At which biaxial strain in the (100) plane does TiNbAl6 (C2/m) reach an in-plane stress of -2.68 GPa, within 0.60 GPa? We answer that by running rev-vdW-DF2 calculations in CP2K. We can only run it at -2, -1, +1 and +2 %, so those are the settings to pick from.

We start at +1 % and get 2.74 GPa. The value so far is too high, and we know that more stretching needs more tensile stress. That points us to -1 %, which gives -3.04 GPa. So we're within the tolerance, and that ends the search. Between the runs, exactly -2.68 GPa would fall at approximately -0.88 %, by interpolation.